The question considered is which of 9 films with (10-10) faces reaches a maximum atomic spin moment of 3.0 μB, with a tolerance of 0.1 μB. The maximum atomic spin moment is computed candidate by candidate, with PBEsol in Quantum ESPRESSO 7.5. The table below lists, for each candidate, the density of states near the Fermi level obtained in earlier calculations.

```
candidate,crystal structure,film,DOS within 0.2 eV of the Fermi level (states/eV per atom)
FeGe(10-10),P6/mmm,9.9 Å,0.672
Ni(10-10),hcp,10.6 Å,1.871
CrSb(10-10),NiAs type,3.4 Å,0.892
CrPdSiSb(10-10),–,"7 Å, Si at the surface",0.612
Mn5Ni2Pd3Ge5(10-10),–,"10 Å, Ni at the surface",0.523
Al6Co2NiRu3(10-10),P-3m1,7.1 Å,0.820
MnPdGe(10-10),P-62m,4.1 Å,0.591
VSe(10-10),NiAs type,15.8 Å,1.061
Fe5Ge3Pb2(10-10),–,"7 Å, Pb at the surface",0.830
```

In earlier results for films with (10-10) faces, the maximum atomic spin moment was mostly smaller when the density of states near the Fermi level was higher. This tendency is used to select among the candidates.

The first candidate is FeGe(10-10), with a maximum atomic spin moment of 2.1 μB. Since the result is below target, Mn5Ni2Pd3Ge5(10-10) is chosen for its lower density of states near the Fermi level of 0.523 states/eV per atom. It gives 3.5 μB. A linear estimate from the last two results places the target near a density of states near the Fermi level of 0.576 states/eV per atom. The closest remaining candidate is MnPdGe(10-10), at 0.591 states/eV per atom, which yields 3.7 μB. For MnPdGe(10-10), the value departed from the target against expectation, which indicates that the density of states near the Fermi level is not the only relevant factor. As the result exceeds the target, the next candidate should have a higher density of states near the Fermi level. CrPdSiSb(10-10), with 0.612 states/eV per atom, yields 2.9 μB. With this result the target of 3.0 μB is met within the tolerance, and this crystal is therefore the answer.